**Screening crystals that contain indium for a target band gap**

Target: a band gap of 1.8 eV, within 0.1 eV, among 11 crystals that contain indium. Candidates are calculated sequentially with LAK in VASP 6.6.1. The crystal structures were relaxed beforehand with PBEsol.

For all candidates, the mean atomic mass is available in advance:

```
candidate     structure  mean atomic mass (u)
Al3In3As2P4          Cm                  58.3
Al3InO6              R3                  29.2
YAlInN3            Amm2                  45.5
LaInRh2Bi          I4mm                 133.7
Y2Sc3InN6            Cm                  42.6
In2Ni3Ag3Sb2       Pmm2                  97.3
LiYInP2            Pmmm                  54.5
Al3In2SbAs4         R3m                  73.2
AlGaIn2SbAs3       Pmm2                  84.1
GaInSb2            R-3m                 107.0
MnInNi2         Heusler                  71.8
```

The choice of candidate is guided by earlier results for crystals that contain indium: in these, the mean atomic mass and band gap mostly move in opposite directions, so a higher mean atomic mass points to a smaller band gap. We begin with GaInSb2, which gives 0.0 eV. As the value falls short of the target, a crystal with a lower mean atomic mass is chosen next. This is MnInNi2, at 71.8 u, and the result is 0.0 eV. Too low. The next choice is Y2Sc3InN6, whose mean atomic mass of 42.6 u is lower, and it yields 1.3 eV. A linear estimate from the last two results suggests a mean atomic mass of roughly 31.4 u. The nearest remaining candidate is Al3InO6, at 29.2 u, which yields 4.8 eV. After four runs, the workflow stops without finding a suitable crystal. The rule that guided the search, taken together with the values obtained, places the required mean atomic mass between 29.2 u and 42.6 u. No untried candidate lies within that interval. The nearest value came from Y2Sc3InN6, with 1.3 eV.